### Choice of strain along [0001] under uniaxial stress for a required minimum direct gap in ZnO (wurtzite)

The minimum direct gap of ZnO (wurtzite) depends on the strain along [0001] under uniaxial stress. Target: 0.72 eV, tolerance 0.01 eV. Each run is a PBE calculation in FLEUR MaX-R8.1. Runs are possible at -1.2, 0, +1.2 and +2.4 % only.

Run 1 at 0 % gives 0.75 eV. Too high. The direction is not yet known. A probe at +2.4 % gives 0.69 eV. A straight line through the last two runs reaches the target at about +1.2 %. The nearest available setting is +1.2 %. It gives 0.72 eV. The target was 0.72 eV. This result is within the tolerance, so the search stops.